### Finding a crystal with a given formation energy among crystals that contain gallium

We have 9 crystals that contain gallium and want the one with a formation energy of -0.267 eV/atom, allowing 0.060 eV/atom. The formation energy is calculated with MACE-MPA-0 in MACE for one candidate at a time.

We start from the mean nearest-neighbour distance of each candidate, which earlier calculations provide. The values are collected below.

<table>
<tr><th>candidate</th><th>mean nearest-neighbour distance (Å)</th></tr>
<tr><td>Al2GaP3 (P3m1)</td><td>2.38</td></tr>
<tr><td>Al3Ga2As3P2 (R3m)</td><td>2.43</td></tr>
<tr><td>GaIn4P5 (R3m)</td><td>2.53</td></tr>
<tr><td>AlGaSe3 (R-3)</td><td>2.49</td></tr>
<tr><td>Ga2Fe3Co3Rh2 (P4mm)</td><td>2.51</td></tr>
<tr><td>Al2GaSb3 (Cm)</td><td>2.68</td></tr>
<tr><td>TiAl2GaO6 (R3)</td><td>1.91</td></tr>
<tr><td>Cs2LiGaI6 (P4/mmm)</td><td>3.10</td></tr>
<tr><td>GaBiO3 (C2/m)</td><td>1.96</td></tr>
</table>

For crystals that contain gallium, a larger mean nearest-neighbour distance mostly goes with a higher formation energy, according to earlier results. This helps us decide which candidate to try.

For AlGaSe3, our first candidate, the calculation gives -0.583 eV/atom. That is too low, so the next candidate should have a larger mean nearest-neighbour distance: Al2GaSb3, with 2.68 Å. It gives -0.169 eV/atom. The last two results, joined by a straight line, point to a mean nearest-neighbour distance of about 2.64 Å. Among those left, GaIn4P5 is closest at 2.53 Å. It gives -0.249 eV/atom. This is within the tolerance, so this crystal is the one we were looking for.